Objective: the strain along [010] under uniaxial stress at which Si2GeSnO8 (Pmmm) has a mean nearest-neighbour distance of 1.843 Å, to within 0.001 Å. Method: MACE-MPA-0 as implemented in MACE 0.3.16. Calculations are available only at the following settings: 0, +0.5, +1 and +1.5 %.

The first setting, 0 %, yields 1.840 Å. The result so far is too low. Given that stretching a crystal usually moves its atoms apart, +1 % is chosen next and yields 1.846 Å. Taking the last two results as linear gives about +0.50 % for the target. The nearest available setting is +0.5 %, with 1.843 Å. As this is within tolerance of the target value, no further runs are needed.